**Finding a crystal with a given minimum direct gap among crystals that contain silicon**

Here the question is which of 11 crystals that contain silicon reaches a minimum direct gap of 8.30 eV, give or take 0.30 eV. The minimum direct gap is computed for one candidate at a time, with G0W0@PBE in VASP. The atomic positions and cell shapes had already been relaxed with r2SCAN, not with the method used for these calculations. For all candidates, the mean atomic mass is known in advance:

| candidate | structure | mean atomic mass (u) |
|---|---|---|
| SiO2 | rutile | 20 |
| YInSi2O7 | C2 | 34 |
| Si3Ge | R3m | 39 |
| Si11Ge | C2 | 32 |
| SiO2 | P6_222 | 20 |
| SnSiO4 | P2_1/c | 35 |
| YScSi2O7 | C2 | 27 |
| Si3Sn | R3m | 51 |
| HfSiO4 | F-43m | 45 |
| TiSi3O8 | P2/m | 22 |
| SnSiO4 | Cmmm | 35 |

The choice is guided by earlier results for crystals that contain silicon, in which a higher mean atomic mass mostly goes with a smaller minimum direct gap.

1. First, Si3Sn is calculated, with a result of 0.91 eV.
2. Because the last result is too low, the next choice is YScSi2O7, a crystal with a lower mean atomic mass (27 u). It gives 7.71 eV.
3. A linear estimate from the last two results places the target near a mean atomic mass of 25 u. The nearest remaining candidate is TiSi3O8 (22 u), which yields 3.32 eV.
4. With TiSi3O8, the result moved the wrong way. The rule of thumb is only a rough guide, and the mean atomic mass is not all that matters. We carry on. Since the result is below the target, the next candidate should have a lower mean atomic mass. We choose SiO2 (rutile) (20 u), which gives 8.37 eV.

With this result inside the tolerance, the search stops here, after four runs.